## Crystals that contain aluminium: looking for a chosen maximum zone-centre phonon frequency without LO shift

We look for a crystal with a maximum zone-centre phonon frequency without LO shift of 242.53 cm⁻¹, give or take 20.00 cm⁻¹, among 12 crystals that contain aluminium. The maximum zone-centre phonon frequency without LO shift is computed for one candidate after another, with SevenNet-l3i5 in SevenNet 0.13.0.

Earlier calculations give the mean nearest-neighbour distance of each candidate, listed below.

| candidate | mean nearest-neighbour distance (Å) |
|---|---|
| Al3In2CuO8 (Cm) | 1.90 |
| Al3Cu5 (P-6m2) | 2.41 |
| AlCu2Ag (P2/m) | 2.67 |
| AlAgPtIr (P4mm) | 2.67 |
| TiAl4W (Amm2) | 2.66 |
| Y2ScAlO6 (P-6m2) | 2.03 |
| MnAlCoCu (P4mm) | 2.50 |
| YAlO3 (cubic perovskite) | 2.01 |
| Hf4AlN3 (P6_3/mmc) | 2.35 |
| Al3BiO6 (Pm) | 1.79 |
| La3Al2RuO9 (P4/mmm) | 2.07 |
| LaYAl2O6 (R32) | 2.01 |

Earlier results for crystals that contain aluminium show that those with a larger mean nearest-neighbour distance mostly have a lower maximum zone-centre phonon frequency without LO shift, which helps choose where to look next.

We start with Al3BiO6, which gives a maximum zone-centre phonon frequency without LO shift of 1082.63 cm⁻¹.

Being too high, this points towards a larger mean nearest-neighbour distance. The candidate AlCu2Ag, with a mean nearest-neighbour distance of 2.67 Å, gives 255.26 cm⁻¹.

This crystal meets the requirement, which finishes the search after two runs.